For FeNiPt (P3m1), the biaxial strain in the (11-20) plane was varied to bring the volume per atom to 12.023 Å³, within 0.020 Å³. Each run was an EAM calculation in LAMMPS. For this question, the available settings were -0.8, 0, +0.8 and +1.6 %, and each run used one of these values.

At 0 %, the first calculation gave 12.133 Å³.
At this point the value was too high. From physics, stretching a crystal usually gives it more volume. Following this, −0.8 % was run next and gave 12.030 Å³.
This met the target of 12.023 Å³ within the tolerance, so the search was complete.